### Worked example: the share of Zn replaced by Mg at which ZnO (wurtzite) reaches a given volume per atom

The task is to find the share of Zn replaced by Mg at which ZnO (wurtzite) has a volume per atom of 12.385 Å³, within 0.010 Å³. Each trial is a SevenNet-l3i5 calculation in SevenNet. It should be borne in mind that the computations are limited to 0, 16.7, 50, 83.3 and 100 %.

At 50 % the calculation gives 12.335 Å³. The result falls short of the target, and one run gives no sense of direction, so the next trial is at 83.3 %. It returns 12.274 Å³. A linear estimate from the last two runs puts the target at roughly 23 %. The nearest setting we can use is 16.7 %, and there the result is 12.386 Å³. This lies within the tolerance, so we are finished after three runs.